## Reaching a target volume per atom in ZnTe (P6_3mc) by varying the strain along [0001] under uniaxial stress

Goal: a volume per atom of 28.39 Å³ for ZnTe (P6_3mc), within 0.01 Å³, by choosing the strain along [0001] under uniaxial stress. Method: Stillinger-Weber, run in LAMMPS. Only the settings -1, -0.5, 0, +0.5 and +1 % are open to us.

The first run, at +0.5 %, gives 28.44 Å³.

At this point the value is too high. A known fact helps here: stretching a crystal usually gives it more volume. It points the search toward 0 %. The value for 0 % is 28.39 Å³. The target is reached at 0 %, with 28.39 Å³. This took two runs.